The question is at which share of Ta replaced by Mo the density of states near the Fermi level of TaNb (CsCl type) reaches 1.286 states/eV per atom, within 0.030 states/eV per atom. I answered it with LDA calculations in VASP. I took the crystal structures from an earlier relaxation with PBEsol and did not relax them again. Keep in mind that I can only compute at 0, 33.3, 66.7 and 100 %.

At 66.7 % the first calculation gives 0.841 states/eV per atom. This is below the target, but one run isn't enough to know where to go, so the second run was at 0 %, giving 1.302 states/eV per atom. That is within the tolerance, so I stopped there.